Finding the biaxial strain in the (0001) plane that gives Pb2Bi2Se5 (P-3m1) a chosen minimum direct gap

Using GPAW 26.7.0 with LDA, we search for the biaxial strain in the (0001) plane at which Pb2Bi2Se5 (P-3m1) reaches a minimum direct gap of 0.43 eV, within 0.01 eV. These calculations start from structures that had been relaxed with rev-vdW-DF2, not with the method used for the values themselves. Calculations are available only at the following settings: -2, -1, 0, +1 and +2 %.

We start at 0 % and obtain 0.34 eV. The result is too low, but one run says nothing about the direction. A second run at -2 % gives 0.43 eV. With this, the target of 0.43 eV is met within the tolerance, and the search is complete.